This section determines the biaxial strain in the (001) plane at which the in-plane stress of Co7Ni (Pmm2) equals -7.49 GPa to within 0.70 GPa, using PBEsol calculations in VASP. Runs can be performed at -1.5, -0.75, +0.75 and +1.5 % and at no other settings.

At +1.5 %, the first calculation yields 6.00 GPa.

The current value is too high. It is known that more stretching needs more tensile stress. The search therefore moves to +0.75 %, which yields 3.15 GPa.

Linear estimation from the last two results places the target near -2.05 %. The closest setting available is -1.5 %, where the value is -7.15 GPa.

The result is within the tolerance, so the search is complete after three runs.